Target: uniaxial stress of NaTaO3 (cubic perovskite) equal to -14.4 GPa ± 1.0 GPa, varying the strain along [001] under uniaxial stress. Method: PBE, run in GPAW. Runs can be performed at -3, -1.5, +1.5 and +3 %, and at no other setting.

Starting at -1.5 %, the result is -6.9 GPa. The current result is too high, and more stretching needs more tensile stress. The search therefore moves to -3 %. Result: -14.9 GPa. With this result the target of -14.4 GPa is reached within the tolerance, and the search stops.